## Searching films that contain tungsten for a target surface energy

The aim here is to find, among 14 films that contain tungsten, one with a surface energy of 3.04 J/m² to within 0.04 J/m². Each candidate gets its own EAM calculation in LAMMPS, one after the other.

We already have the mean nearest-neighbour distance for all candidates from earlier work, as follows.

```
candidate,crystal structure,film,mean nearest-neighbour distance (Å)
TaW5(100),P2/m,5.5 Å,2.67
WMo3(010),Cmmm,8.9 Å,2.71
ReW3(0001),R-3m,5.4 Å,2.63
W2Mo3(100),C2/m,19.4 Å,2.71
Pt3W(100),I4/mmm,5.9 Å,2.72
TiW4(001),C2/m,8.2 Å,2.68
TiW3(100),C2/m,13.4 Å,2.71
W6Mo(110),C2/m,13.0 Å,2.71
W3Mo(0001),R-3m,3.7 Å,2.65
W5Mo2(100),Fmmm,6.3 Å,2.72
AuW(110),CsCl type,4.5 Å,2.76
TiW2(001),Fmmm,13.3 Å,2.75
TaW(110),CsCl type,11.5 Å,2.77
W2Mo5(0001),R-3m,12.7 Å,2.68
```

We lean on earlier results for films that contain tungsten, in which a larger mean nearest-neighbour distance mostly goes together with a lower surface energy.

The search opens with TiW3(100). Its surface energy is 2.19 J/m². To bring the value up to the target, we chose a crystal with a smaller mean nearest-neighbour distance, namely W3Mo(0001) at 2.65 Å. The result is 2.88 J/m². From the last two points, a straight line suggests a mean nearest-neighbour distance of about 2.64 Å. We picked ReW3(0001), the closest remaining candidate at 2.63 Å, and got 3.05 J/m². So this is the crystal we were looking for, and the search ends after three runs.